The aim here is to find the pressure at which CsGeI2Br (Pmmm) attains a band gap of 1.458 eV, to within 0.009 eV. The answer comes from calculations with PBEsol, run in PySCF. The geometries were not optimised in these calculations but taken from an earlier relaxation with PBE. Calculations are available only at the following settings: 0, 0.5, 1 and 2 GPa.

A first calculation at 0 GPa yields 1.645 eV. With the extreme setting of the first run giving too high a result, every remaining candidate lay on a single side of it. Of these, 1 GPa was tried next, and the calculation returned 1.548 eV. On a linear estimate from the last two runs, the target lies near 1.93 GPa. The nearest setting on offer is 2 GPa, with a result of 1.458 eV. That meets the target: at 2 GPa, the value is 1.458 eV, and the search ends after three runs.